Goal for CaY2Te4 (P2/m): find the share of Te replaced by Se that gives a lattice parameter a of 7.356 Å, to within 0.020 Å. Runs are done in VASP at the PBEsol level. The available settings are 0, 25, 50, 75 and 100 %, and no others can be run.

First run at 50 %: 7.121 Å. With the value below target, the next run goes to 100 % to see the trend. It gives 6.955 Å. The last step went the wrong way. On the other side, at 25 %, the value is 7.320 Å. The last step went the right way but not far enough. Further on, at 0 %, the value is 7.419 Å. Neighbouring settings 0 % and 25 % bracket 7.356 Å, and neither result is within the tolerance. So no setting is found. 25 % comes closest with 7.320 Å. Interpolating linearly gives about 16 % for the target.